The task is to pick, from 11 crystals that contain hafnium, a crystal with a formation energy of -0.8431 eV/atom within 0.1000 eV/atom. We calculate the formation energy with LDA in VASP 6.6.1, one candidate at a time.

Earlier calculations give the mean nearest-neighbour distance for every candidate, as listed in the following table.

| candidate | mean nearest-neighbour distance (Å) |
|---|---|
| HfN (zinc blende) | 2.0915 |
| ZrHfSiGe (Pmm2) | 2.6942 |
| Zr3HfAl2C2 (P3m1) | 2.4408 |
| Sr2HfTiO6 (P4mm) | 2.0693 |
| ZrHf5C3N3 (Cm) | 2.2421 |
| HfSeSN2 (I-4m2) | 2.0889 |
| Hf2Ti3CN4 (C2/m) | 2.1325 |
| Zr2HfTiSi4 (Pmm2) | 2.6463 |
| HfNbC2 (Fd-3m) | 2.2469 |
| HfWO5 (I4mm) | 1.8591 |
| ZrHfO4 (R-3m) | 2.1608 |

Earlier results for crystals that contain hafnium show that those with a larger mean nearest-neighbour distance mostly have a higher formation energy. This guides the choice of the next candidate.

A first calculation for HfWO5 yields a formation energy of -2.8790 eV/atom.

The result is too low. Following the rule of thumb, we pick HfNbC2, which has a larger mean nearest-neighbour distance of 2.2469 Å, and obtain -0.8197 eV/atom.

This is the crystal that was sought, so the search ends here.